# Search over share of Mg replaced by Ca for a wanted lattice parameter c of MgHgO2 (R-3m)

The question was at which share of Mg replaced by Ca the lattice parameter c of MgHgO2 (R-3m) reaches 18.050 Å, within 0.030 Å. It was answered by calculations with r2SCAN in the unnamed code. Calculations are restricted to the settings 0, 33.3, 66.7 and 100 %, and no others can be run.

The first run, at 33.3 %, gave 18.218 Å. Too high a value was obtained, and one run does not show which way to go. A second run at 66.7 % gave 18.416 Å.

A straight line through the last two runs reaches the target at about 5 %. The nearest available setting, 0 %, was run next and gave 18.042 Å. This agrees with the target of 18.050 Å within the tolerance. In total, three runs were made.